Among 16 crystals that contain boron, we look for one with a minimum direct gap of 6.20 eV, to within 0.20 eV. Each candidate is calculated in turn with MS2, using GPAW 26.7.0. Before these calculations, the structures had been relaxed with a different method, r2SCAN.

The mean atomic mass is already known for each candidate, as listed below.

| candidate | structure | mean atomic mass (u) |
|---|---|---|
| GaB2PN2 | P3m1 | 25 |
| AlB2PN2 | P3m1 | 18 |
| GaBP2 | P3m1 | 36 |
| B2PN | P-4m2 | 17 |
| BPO4 | I-4 | 18 |
| AlBN2 | R3m | 16 |
| Al2InBP4 | P3m1 | 38 |
| GaB2SbP2 | P3m1 | 46 |
| Sc2AlBN4 | Pm | 23 |
| BN | rock salt | 12 |
| AlB2AsP2 | I-4m2 | 31 |
| InTlB2O6 | R-3 | 44 |
| AlGaBN3 | P3m1 | 25 |
| B2PN | Pmn2_1 | 17 |
| GaB2As3 | P3m1 | 53 |
| VBO4 | I-4 | 21 |

We are guided by earlier results for crystals that contain boron, in which those with a higher mean atomic mass mostly show a smaller minimum direct gap.

The search begins with B2PN (Pmn2_1), whose minimum direct gap turns out to be 1.26 eV.

The value falls short, so we go to BN, whose mean atomic mass of 12 u is lower. We obtain 6.32 eV.

This is the crystal we were looking for, and the search ends here.